**Adjusting strain along [001] under uniaxial stress to reach a chosen maximum atomic spin moment in HfCoNiSi2 (I-4m2)**

The question is at which strain along [001] under uniaxial stress the maximum atomic spin moment of HfCoNiSi2 (I-4m2) comes to 0.525 μB, within 0.004 μB. The runs use PBE in SIESTA 5.4.2. Runs are possible only at -3, -1.5, 0, +1.5 and +3 %.

The first run, at 0 %, gives 0.495 μB. The value so far is too low. A second run follows at +3 %, to see which way to go. Result: 0.364 μB.

Wrong direction. Next run on the other side, at -1.5 %: 0.515 μB. Not far enough yet. Going further, to -3 %, gives 0.524 μB. This lies within the tolerance. The search is complete after four runs.